A crystal with a density of 5.9 g/cm³ within 0.1 g/cm³ is sought among 11 crystals that contain hydrogen. The calculations, performed one candidate at a time, employ PET-OMAD-S in UPET.

The table below lists the previously known mean atomic mass of each candidate.

| candidate | structure | mean atomic mass (u) |
|---|---|---|
| NaAgB2H8 | P3m1 | 13 |
| BaHCl | P4/nmm | 58 |
| ZnTeH4N2 | P2_1 | 28 |
| K4HI3 | Pm-3m | 67 |
| Sr3Ga3SiGe2H3 | R3 | 54 |
| InHF2 | P4/mmm | 38 |
| LuH2Cl | P6/mmm | 53 |
| Sr2FeH6 | Fm-3m | 26 |
| GaH3 | Fd-3m | 18 |
| BaH2 | Pnma | 46 |
| BaGaSnH | P3m1 | 82 |

The choice of the next candidate is informed by earlier results for crystals that contain hydrogen, in which the density tends to be higher where the mean atomic mass is higher. Calculation of the density of Sr3Ga3SiGe2H3, the first candidate, gives 4.9 g/cm³. The result being too low, the search proceeds to K4HI3, whose mean atomic mass of 67 u is higher. It returns 2.8 g/cm³. The result for K4HI3 moved away from the target, contrary to the rule of thumb, indicating that the mean atomic mass is not the only factor. The search continues. With the result too low, BaGaSnH is selected for its higher mean atomic mass (82 u). Its calculated value is 5.9 g/cm³. This crystal is therefore the one sought, and the search ends after three runs.